Among 10 films with (100) faces, one with a minimum direct gap of 3.03 eV (tolerance 0.10 eV) is sought. Candidates are calculated one by one using PBE in Quantum ESPRESSO 7.5.

For each candidate, the mean nearest-neighbour distance from earlier calculations is as follows.

```
candidate       crystal structure    film  mean nearest-neighbour distance (Å)
Na4ZrCO6(100)                  C2  14.0 Å                                 1.83
Cd4HgTe5(100)                Imm2   7.0 Å                                 2.82
Si5Ge2C(100)                  I-4  13.2 Å                                 2.13
Al2InP3(100)               Cmc2_1   6.0 Å                                 2.37
SrCdGeTe4(100)              P-42m  21.0 Å                                 2.79
Sr2HfTiO6(100)               I4/m  11.3 Å                                 2.06
LaAlO3(100)                I4/mcm  10.8 Å                                 1.99
ZrTiO4(100)                Pmn2_1   3.9 Å                                 1.85
MgSb2O6(100)             P4_2/mnm   7.1 Å                                 1.98
Ga2O3(100)                   C2/m  12.1 Å                                 1.89
```

In earlier results for films with (100) faces, mean nearest-neighbour distances and minimum direct gaps mostly moved in opposite directions: a larger mean nearest-neighbour distance, a smaller minimum direct gap. This trend guides the selection here.

The search begins with Al2InP3(100), for which the result is 1.66 eV.

The value falls short of the target. Next is LaAlO3(100), which has a smaller mean nearest-neighbour distance (1.99 Å). Result: 3.81 eV.

A straight line through the last two results puts the target at a mean nearest-neighbour distance of about 2.13 Å. Of the remaining candidates, Si5Ge2C(100) (2.13 Å) is nearest. It gives 0.47 eV.

Too low. Moving to a smaller mean nearest-neighbour distance, Sr2HfTiO6(100) (2.06 Å) is calculated and yields 3.00 eV.

The value agrees with 3.03 eV within tolerance, which identifies this crystal as the one being searched for.